## Finding the biaxial strain in the (10-10) plane that gives Ga5SbAs4 (R3m) a chosen density

Here the biaxial strain in the (10-10) plane serves as the setting to be tuned. The goal is a density of 5.28 g/cm³ for Ga5SbAs4 (R3m), within 0.01 g/cm³, as calculated with vdW-DF-C09 in SIESTA 5.4.2. The available runs cover the settings -3, -2, -1 and 0 %. No other setting can be run.

The search begins at 0 %, which gives 5.21 g/cm³.

The last result was too low. The correction follows from the fact that stretching a crystal usually lowers its density. The next run was made at -1 %. This gave 5.28 g/cm³.

The target was 5.28 g/cm³, and this result lies within the tolerance. The search therefore ends.